Among 8 ruthenium-doped crystals, we look for one whose substitution energy lies within 0.1 eV of 0.4 eV. The calculations use the unnamed code at the PBEsol level, one candidate at a time.

Earlier calculations give the following values of distance to the site's neighbours for the candidates.

\begin{tabular}{lrrr}
\hline
candidate & crystal structure & defect & mean distance to neighbours (Å) \\
\hline
TaCo2 & cubic Laves & Ru-doped, cell of 24 atoms & 2.41 \\
MgTiTa2O8 & P2 & Ru-doped, cell of 24 atoms & 1.95 \\
Cu2ZnSnS4 & I-42m & Ru-doped, cell of 32 atoms & 2.24 \\
TiFeO3 & R-3 & Ru-doped, cell of 40 atoms & 2.06 \\
Ir3W & P6\_3/mmc & Ru-doped, cell of 24 atoms & 2.71 \\
VIr3 & Cu3Au type & Ru-doped, cell of 32 atoms & 2.67 \\
Co3Ni3Pt2 & Pmmm & Ru-doped, cell of 32 atoms & 2.58 \\
InP & wurtzite & Ru-doped, cell of 48 atoms & 2.26 \\
\hline
\end{tabular}

Earlier results for ruthenium-doped crystals show that those with a larger distance to the site's neighbours mostly have a lower substitution energy, and this guides the choice of the next candidate. The first candidate is Ru-doped TiFeO3, with a calculated substitution energy of 1.4 eV. Since the value is too high, Ru-doped Cu2ZnSnS4 is tried next because of its larger distance to the site's neighbours of 2.24 Å. Its result is 1.3 eV. The result lies above the target. We therefore move to a larger distance to the site's neighbours and try Ru-doped TaCo2 (2.41 Å), which gives 0.3 eV. With this result inside the tolerance, the crystal sought has been found.